### Finding a crystal with a target longitudinal speed of sound among crystals that contain zirconium

We screen 14 crystals that contain zirconium for a longitudinal speed of sound of 5.58 km/s, allowing 0.10 km/s, with sequential PBEsol calculations in VASP.

Earlier calculations give the following values of mean nearest-neighbour distance for the candidates.

```
candidate	structure	mean nearest-neighbour distance (Å)
ScZrCo4Si4	Cmmm	2.3502
LuZrN2	R-3m	2.2949
Zr4CN3	Pm-3m	2.2915
ZrHf2TiN4	I-4m2	2.2116
ThZrTiO6	Cm	1.9964
ZrVB2	P4/mmm	2.2764
ZrSiGe4N8	R3m	1.9325
MgZrGaRu	F-43m	2.7835
Zr2Pd	I4/mmm	2.8707
ScZr2B6	R-3m	2.0465
LuZrHf2	Pmm2	3.1308
ZrPdSi	half-Heusler	2.6135
ZrTaAl2	P4/mmm	2.8721
Zr2HfC	P6_3/mmc	2.5170
```

The choice of candidates follows a trend seen in earlier results for crystals that contain zirconium. In these, a larger mean nearest-neighbour distance usually comes with a lower longitudinal speed of sound.

The search begins with ZrVB2, which yields 7.74 km/s. Since the result is too high, the next candidate has a larger mean nearest-neighbour distance. MgZrGaRu (2.7835 Å) gives 5.11 km/s. A linear estimate from the last two results places the target near a mean nearest-neighbour distance of 2.6929 Å. The nearest remaining candidate, ZrPdSi with 2.6135 Å, yields 5.88 km/s. After three runs, we close the search without a suitable crystal. To meet the target of 5.58 km/s, the crystal needs a mean nearest-neighbour distance between 2.6135 Å and 2.7835 Å according to the data and the search rule. No remaining candidate falls in this interval, and ZrPdSi comes closest at 5.88 km/s.